Calculations with PBE, run in GPAW, are made one candidate at a time to find which of 13 crystals of space group P-6m2 that contain selenium reaches a formation energy of -0.63 eV/atom, within 0.05 eV/atom.

The table lists the mean nearest-neighbour distance of each candidate, taken from earlier calculations.

```json
[
  {"candidate": "Ba2Zr2Te3Se3", "mean nearest-neighbour distance (Å)": 2.9724},
  {"candidate": "BaSrZr2Se6", "mean nearest-neighbour distance (Å)": 2.8674},
  {"candidate": "TaPbSe2", "mean nearest-neighbour distance (Å)": 2.7276},
  {"candidate": "Rb2HfCdSe4", "mean nearest-neighbour distance (Å)": 2.7790},
  {"candidate": "Ba2Hf2Te3Se3", "mean nearest-neighbour distance (Å)": 2.9616},
  {"candidate": "Ba2Ti2Te3Se3", "mean nearest-neighbour distance (Å)": 2.8613},
  {"candidate": "Ca3Te2Se", "mean nearest-neighbour distance (Å)": 3.1217},
  {"candidate": "ZrTaSe2", "mean nearest-neighbour distance (Å)": 2.6287},
  {"candidate": "Cu2TeSe", "mean nearest-neighbour distance (Å)": 2.6432},
  {"candidate": "Sc2Te2Se", "mean nearest-neighbour distance (Å)": 2.7994},
  {"candidate": "Mg3Te2Se", "mean nearest-neighbour distance (Å)": 2.9013},
  {"candidate": "Y2Se2S", "mean nearest-neighbour distance (Å)": 2.7712},
  {"candidate": "Ca3Se2S", "mean nearest-neighbour distance (Å)": 2.9413}
]
```

For crystals of space group P-6m2 that contain selenium, earlier results suggest that the mean nearest-neighbour distance and the formation energy tend to move in opposite directions. Candidates with a larger mean nearest-neighbour distance are therefore expected to have a lower formation energy. First in line is Ca3Se2S, with a calculated value of -2.00 eV/atom. Too low. A smaller mean nearest-neighbour distance should help, so ZrTaSe2 (2.6287 Å) comes next and yields -0.52 eV/atom. A linear estimate from the last two results places the target near a mean nearest-neighbour distance of 2.6519 Å. The closest remaining candidate is Cu2TeSe (2.6432 Å), which yields -0.01 eV/atom. Contrary to the rule of thumb, Cu2TeSe took the value further from the target. The mean nearest-neighbour distance is clearly not all that counts, and the search continues. To bring the value down, the search moves to a larger mean nearest-neighbour distance. With 2.7994 Å, Sc2Te2Se is chosen, and it gives -1.20 eV/atom. Next comes TaPbSe2, whose mean nearest-neighbour distance of 2.7276 Å is closest to the linear estimate of 2.7246 Å. Its result is -0.66 eV/atom. The result is close enough to -0.63 eV/atom, so this crystal is the one the search was looking for.